Using FLEUR with PBE, we search for the biaxial strain in the (0001) plane at which the band gap of InAlN2 (P3m1) comes to 0.84 eV within 0.01 eV. The calculations are limited to a fixed set of settings, namely -2, -1, 0, +1 and +2 %.

At +1 %, the starting point, the result is 0.90 eV. The result lies above the target. To learn which way to go, we add a run at +2 %, which gives 0.92 eV. A linear estimate from the last two results puts the target near -2.0 %. We therefore run at -2 %, the closest available setting, and obtain 0.79 eV. A linear estimate through the two most recent results points to about -0.5 %. At 0 %, the nearest setting available, we get 0.88 eV. A straight line through the last two runs reaches the target at about -0.9 %. The nearest available setting is -1 %, which gives 0.84 eV. This is close enough to the target of 0.84 eV, within the tolerance, and the search ends after five runs.

The runs discussed so far are gathered below, listed in the sequence in which they were done.

```
strain (%)  band gap (eV)
1                    0.90
2                    0.92
-2                   0.79
0                    0.88
-1                   0.84
```